Among 10 crystals of four elements, one with a minimum direct gap of 3.927 eV (tolerance 0.100 eV) is sought. Candidates are calculated one after the other with HSEsol in VASP 6.6.1. Before these calculations, all structures were relaxed with PBE.

The mean atomic mass of each candidate is already known and is listed in the following table.

```
candidate          mean atomic mass (u)
HfTiPb2O6 (Fm-3m)                  73.7
ScTaAl2O7 (Cmmm)                   35.6
SrHgPCl (Pmm2)                     88.7
GaInAsP (P3m1)                     72.6
Ca2ZrTiO6 (Fm-3m)                  31.5
ScAlGaN3 (P3m1)                    30.6
AlGa3InAs5 (Imm2)                  72.6
ZnPbSeS (Pmm2)                     95.9
Li2BiSbO6 (P4/m)                   44.1
MgAlGaO4 (R3m)                     26.4
```

Earlier results for crystals of four elements show that those with a higher mean atomic mass mostly have a smaller minimum direct gap. This guides the choice of the next candidate.

1. The search begins with MgAlGaO4. Its calculated minimum direct gap is 4.352 eV.
2. To bring the value down, we go to a higher mean atomic mass. The candidate ScTaAl2O7, at 35.6 u, gives 3.606 eV.
3. From a linear estimate through the last two results, the target lies near a mean atomic mass of 31.6 u. The closest remaining candidate is Ca2ZrTiO6, at 31.5 u, which gives 3.877 eV.

Since this is within the tolerance of the target, no further crystals need to be examined.